## Selecting from crystals that contain barium by elastic constant C13

The aim is to find which of 12 crystals that contain barium has an elastic constant C13 of 16 GPa, to within 4 GPa. The elastic constant C13 is calculated for one candidate at a time with SevenNet-0 in SevenNet 0.13.0. The candidates and their formation energy, taken from earlier calculations, are shown below.

```
candidate   structure  formation energy (eV/atom)
Rb2Ba3Sr3         R3m                      0.1144
BaCuOF         P4/nmm                     -2.0080
BaHfAl2O6      P4/mmm                     -2.8763
BaSrTiRuO6     P4/mmm                     -2.4703
Ba2ZrPbO6      P4/mmm                     -2.4983
Ba2CuSe3          P-6                     -1.1785
KBaI2Br        P4/mmm                     -1.7947
BaZrN2           R-3m                     -1.1229
BaZrTe3      P6_3/mmc                     -1.2446
Ba2HgPdO4      P4/mmm                     -1.5638
Ba2Nb3PbO9     P4/mmm                     -2.5274
BaCaRu2O6      P4/mmm                     -1.7248
```

Earlier results for crystals that contain barium show that those with a higher formation energy mostly have a lower elastic constant C13, which guides the choice of candidate. BaHfAl2O6 is tried first and gives 131 GPa. Too high, so Ba2CuSe3 is chosen next for its higher formation energy of -1.1785 eV/atom. Its result is 16 GPa. The search is complete after two runs, as this is the crystal sought.